Finding a target ionisation energy among films that contain silicon

We look for an ionisation energy of 9.47 eV, within 0.10 eV, among 14 films that contain silicon. Each candidate is calculated separately. The method is PBE0@PBE, the program GPAW 26.7.0. We did not relax the structures again. They had been relaxed with PBE before.

Below is the band gap of each candidate, as found in earlier calculations.

```json
[
  {"candidate": "LaNbSi2O8(100)", "crystal structure": "I-4m2", "film": "10.4 Å", "band gap (eV)": 5.00},
  {"candidate": "Si3N4(0001)", "crystal structure": "P6_3/m", "film": "5.9 Å", "band gap (eV)": 4.38},
  {"candidate": "ZnSiN2(11-20)", "crystal structure": "R3m", "film": "6.2 Å", "band gap (eV)": 3.44},
  {"candidate": "HfSiO4(110)", "crystal structure": "F-43m", "film": "5.8 Å", "band gap (eV)": 3.44},
  {"candidate": "SiGe(10-10)", "crystal structure": "wurtzite", "film": "3.4 Å, H-capped", "band gap (eV)": 2.97},
  {"candidate": "Si2CN4(100)", "crystal structure": "Aea2", "film": "8.3 Å", "band gap (eV)": 5.76},
  {"candidate": "MgSiN2(11-20)", "crystal structure": "P3m1", "film": "9.3 Å", "band gap (eV)": 3.73},
  {"candidate": "MgSiO3(10-11)", "crystal structure": "R-3", "film": "7.9 Å", "band gap (eV)": 5.56},
  {"candidate": "SiGeN2O(100)", "crystal structure": "P2_1", "film": "9.7 Å", "band gap (eV)": 5.00},
  {"candidate": "SiSe2(110)", "crystal structure": "I-42d", "film": "6.0 Å", "band gap (eV)": 3.50},
  {"candidate": "NbSi2BiO8(100)", "crystal structure": "I-4m2", "film": "6.9 Å", "band gap (eV)": 4.46},
  {"candidate": "ZrSiO4(110)", "crystal structure": "I4_1/amd", "film": "4.7 Å", "band gap (eV)": 6.61},
  {"candidate": "Si5S2O8(0001)", "crystal structure": "–", "film": "9 Å, S at the surface", "band gap (eV)": 4.90},
  {"candidate": "Si2N2O(010)", "crystal structure": "Cmc2_1", "film": "8.3 Å", "band gap (eV)": 5.15}
]
```

Among films that contain silicon, a larger band gap mostly goes with a higher ionisation energy. Earlier results show this. It guides our choice.

Our first choice is SiSe2(110). The calculated ionisation energy is 7.19 eV.

The result is too low. A crystal with a larger band gap should help. We choose Si2CN4(100), at 5.76 eV, and get 7.77 eV.

Too low. We need a larger band gap, so we take ZrSiO4(110) (6.61 eV). It gives 9.43 eV.

This is the crystal we want. It took three runs to find it.